For GaCuS2 (I-42d), the aim was to find the strain along [110] under uniaxial stress at which the volume per atom came to 18.42 Å³, to within 0.02 Å³. This was done by calculations with PBEsol, using GPAW. Only the settings -3, -2, -1 and 0 % were open to calculation.

The value obtained in the first run, at 0 %, was 18.59 Å³. Because stretching a crystal usually gives it more volume, and the value up to this point was too high, -1 % was taken as the next setting. It yielded 18.52 Å³. A linear estimate from the last two runs placed the target near -2.4 %. The run was made at the nearest available setting, -2 %, and gave 18.45 Å³. The change had been in the right direction but too small. A run further on, at -3 %, gave 18.37 Å³. No setting met the tolerance. The target of 18.42 Å³ fell between the results for the adjacent settings -3 % and -2 %, of which -2 % came closer with 18.45 Å³. Linear interpolation placed the target at about -2.4 %.